### Search over biaxial strain in the (0001) plane for a target density of ZnHg7Te5Se3 (R3m)

Which biaxial strain in the (0001) plane gives ZnHg7Te5Se3 (R3m) a density of 7.423 g/cm³, within 0.009 g/cm³? Runs with PBEsol in SIESTA settle it. Calculations are limited to the settings 0, +0.75, +1.5 and +2.25 %.

The run at 0 % comes first and returns 7.479 g/cm³. The current result is too high. Because stretching a crystal usually lowers its density, the step goes to +0.75 %. It gives 7.420 g/cm³. That meets the target 7.423 g/cm³ within the tolerance. Search complete after two runs.